On the pressure required for a given volume per atom in Ni2Ir2SiGe3 (Pm)

At which pressure does the volume per atom of Ni2Ir2SiGe3 (Pm) reach 12.936 Å³, within 0.050 Å³? This was determined by AM05 calculations in VASP. Only the following settings can be computed: 0, 4, 8, 12 and 16 GPa.

At 8 GPa, the initial calculation yields 13.353 Å³. So far the value is too high. It is known that pressure lowers the volume per atom. The search therefore continues with 16 GPa, and the result is 12.917 Å³. As this lies within the tolerance around the target value, 12.936 Å³, the search stops here after two runs.